This search looked for a crystal among 12 crystals of space group P6_3/mmc that contain ruthenium whose mean nearest-neighbour distance came to 2.655 Å within 0.020 Å, calculating each candidate in turn with PBEsol in GPAW. Each candidate was listed with its mean atomic mass, which was known beforehand.

```
candidate	mean atomic mass (u)
RuSi	64.58
RuGe	86.85
NiRuGe	77.46
LaRu3SiGe	90.47
FeRu3	89.76
Ru2B3	46.91
RuMoN2	56.26
GaRu3	93.23
Ru	101.07
GaRu2	90.62
Be2Ru	39.70
RuB2	40.90
```

Among crystals of space group P6_3/mmc that contain ruthenium, a higher mean atomic mass had mostly gone with a larger mean nearest-neighbour distance in earlier results, and the candidates were chosen accordingly. The first candidate, Be2Ru, gave a mean nearest-neighbour distance of 2.256 Å. A result that low called for a higher mean atomic mass. The next candidate, NiRuGe, with a mean atomic mass of 77.46 u, gave 2.451 Å. The result fell short of the target, and GaRu3, whose mean atomic mass was 93.23 u, was chosen for its higher mean atomic mass. It gave 2.641 Å. This was the crystal that had been looked for, and the search ended.